Here we have 11 crystals of space group Pm-3m that contain oxygen. We want one whose longitudinal speed of sound is 7.56 km/s, give or take 0.20 km/s. The runs use PBEsol in the unnamed plane-wave code, one candidate at a time. The mean atomic mass is already known for every candidate. The table lists it.

| candidate | mean atomic mass (u) |
|---|---|
| La3YO | 104.3 |
| Hf4O | 146.0 |
| Ba3ZnO | 98.7 |
| Sr3NiO4 | 48.2 |
| Ti4O | 41.5 |
| Ca3NbO4 | 34.6 |
| La3ZrO | 104.8 |
| VO | 33.5 |
| Zn3CdO4 | 46.6 |
| Ca3VO4 | 29.4 |
| TaO | 98.5 |

The mean atomic mass helps us here. In earlier results for crystals of space group Pm-3m that contain oxygen, crystals with a higher mean atomic mass mostly had a lower longitudinal speed of sound.

First we calculate Ba3ZnO. Its longitudinal speed of sound is 3.15 km/s.

This is too low. So we pick a crystal with a lower mean atomic mass: Ca3VO4, with 29.4 u. It gives 7.94 km/s.

A linear estimate through the two most recent results gives a mean atomic mass of about 34.9 u. Of the candidates still available, Ca3NbO4 lies nearest at 34.6 u, and its result is 7.60 km/s.

This crystal meets the target of 7.56 km/s. The search ends after three runs.